The question here is which strain along [111] under uniaxial stress brings the Fermi velocity of Ni2AgSn (Heusler) to 6.31 ×10⁵ m/s, within 0.01 ×10⁵ m/s. I ran WC in Elk to find it. The geometries come from an earlier relaxation with PBEsol. The available runs cover -3, -1.5, 0, +1.5 and +3 % and nothing in between.

The first run, at -1.5 %, gives 6.34 ×10⁵ m/s. The result lies above the target. I do not yet know which way to go, so I try 0 %, which gives 6.31 ×10⁵ m/s. This result meets the target within the tolerance, and two runs were enough.